Calculations with SevenNet-l3i5+D3(BJ), run in SevenNet, are made one candidate at a time to find which of 10 crystals of space group Cmc2_1 reaches a mean nearest-neighbour distance of 2.522 Å, within 0.030 Å.

Each candidate is listed here with its mean atomic mass, which needs no new calculation.

| candidate | mean atomic mass (u) |
|---|---|
| Sc2ZrGeO7 | 33.25 |
| Si2N2O | 20.04 |
| Sc2HfGeO7 | 41.18 |
| AlGaO3 | 28.94 |
| HgBr2 | 120.13 |
| La2Ti2O7 | 44.14 |
| MgZn2O3 | 33.84 |
| Rb2S3 | 53.42 |
| TaBiO4 | 75.65 |
| H2O | 6.00 |

The choice here is guided by earlier results for crystals of space group Cmc2_1: a higher mean atomic mass mostly comes with a larger mean nearest-neighbour distance. First in line is La2Ti2O7, with a calculated value of 1.980 Å. Too low. A higher mean atomic mass should help, so TaBiO4 (75.65 u) comes next and yields 2.026 Å. This is too low, so a crystal with a higher mean atomic mass is tried next: HgBr2, whose mean atomic mass is 120.13 u. It gives 2.530 Å. With this result, the search has found its crystal after three runs.